We seek the share of Ga replaced by B at which GaP (wurtzite) has a volume per atom of 12.87 Å³, within 0.40 Å³. The answer comes from PBEsol calculations in the unnamed code. The calculations can be done at 0, 33.3, 50, 83.3 and 100 % only.

First, a run at 33.3 %. It gives 16.75 Å³. The value is too high. A single run gives no direction, so we try 0 %. The result is 20.09 Å³.

The last two runs define a straight line. It meets the target near 72 %. The nearest setting we can use is 83.3 %, which gives 12.74 Å³. This meets the target of 12.87 Å³ within the tolerance. The search ends after three runs.